Which of these 10 crystals of two elements has a Debye temperature of 178.5 K, within 20.0 K? To answer that, the candidates were calculated one at a time with PET-OMat-S in UPET.

From earlier calculations, the mean nearest-neighbour distance of each candidate is already known:

```json
[
  {"candidate": "CuIr", "structure": "P4/mmm", "mean nearest-neighbour distance (Å)": 2.66},
  {"candidate": "Si9Ge", "structure": "Cm", "mean nearest-neighbour distance (Å)": 2.37},
  {"candidate": "CaTe", "structure": "rock salt", "mean nearest-neighbour distance (Å)": 3.20},
  {"candidate": "Cu3Ru", "structure": "R-3m", "mean nearest-neighbour distance (Å)": 2.57},
  {"candidate": "In2Pt", "structure": "I4/mcm", "mean nearest-neighbour distance (Å)": 2.86},
  {"candidate": "ZrNb2", "structure": "cubic Laves", "mean nearest-neighbour distance (Å)": 2.95},
  {"candidate": "Tl2Te5", "structure": "I4/m", "mean nearest-neighbour distance (Å)": 2.96},
  {"candidate": "SiO2", "structure": "P3_221", "mean nearest-neighbour distance (Å)": 1.63},
  {"candidate": "GeTe", "structure": "rock salt", "mean nearest-neighbour distance (Å)": 3.00},
  {"candidate": "Fe5Ni", "structure": "C2/m", "mean nearest-neighbour distance (Å)": 2.46}
]
```

Earlier results for crystals of two elements show that those with a larger mean nearest-neighbour distance mostly have a lower Debye temperature. That gives a sensible way to choose which candidate to try.

The first candidate is Tl2Te5, and its Debye temperature comes out at 124.5 K.

Too low, so the next choice is a crystal whose mean nearest-neighbour distance is smaller. That is In2Pt, at 2.86 Å, and it comes out at 181.0 K.

That is close enough to 178.5 K, so the search stops with this crystal.